# How the strain along [100] under uniaxial stress sets the transverse strain of GaAlP2 (P-4m2)

Using rSCAN in VASP, we will search for the strain along [100] under uniaxial stress at which the transverse strain of GaAlP2 (P-4m2) comes to −0.197 %, allowing a deviation of 0.030 %. For this question, the allowed settings are -1.5, -0.75, +0.75 and +1.5 %. A run at any other setting is not possible.

To begin, a run at −1.5 % yields 0.352 %. So far the value is too high. Since a crystal that is stretched in one direction usually shrinks across it, the next setting should lie on the side this points to, so we try −0.75 %. It gives 0.163 %. Using a straight line through the two latest results, the estimate is about +0.68 %. The closest setting we can use is +0.75 %, and it yields −0.179 %. That is within the tolerance of the target, so the search is finished.